Using WC in SIESTA, we calculate the band gap of 13 crystals of space group C2/m that contain oxygen one by one until we find a band gap of 2.858 eV within 0.200 eV. The structures used here were not relaxed with the same method: they had been relaxed with PBE beforehand.

The following table gives the known mean atomic mass of each candidate.

| candidate | mean atomic mass (u) |
|---|---|
| Ca2ZrRuO6 | 37 |
| Hf5C5O2 | 82 |
| Mg2As2O7 | 28 |
| Hf5As5O2 | 108 |
| Lu2O3 | 80 |
| NaCuO2 | 30 |
| Hf5N5O2 | 83 |
| Ga2O3 | 37 |
| Hf5P5O2 | 90 |
| ZrHfSi2O8 | 38 |
| In2O3 | 56 |
| YAlSi2O7 | 26 |
| ZrHfSn2O8 | 53 |

Among crystals of space group C2/m that contain oxygen, a higher mean atomic mass has so far mostly gone with a smaller band gap. This guides the choice of the next candidate. For ZrHfSi2O8, the first crystal we calculate, the band gap is 1.385 eV. The result is below target, so YAlSi2O7, with a lower mean atomic mass of 26 u, is next. It gives 4.405 eV. Fitting a straight line to the last two results points to a mean atomic mass of about 32 u. The nearest candidate left is NaCuO2 with 30 u, and we find 0.303 eV. With the value too low, the next choice is Mg2As2O7, which has a lower mean atomic mass of 28 u and gives 2.869 eV. With 2.869 eV, Mg2As2O7 is close enough to 2.858 eV. The search took four runs.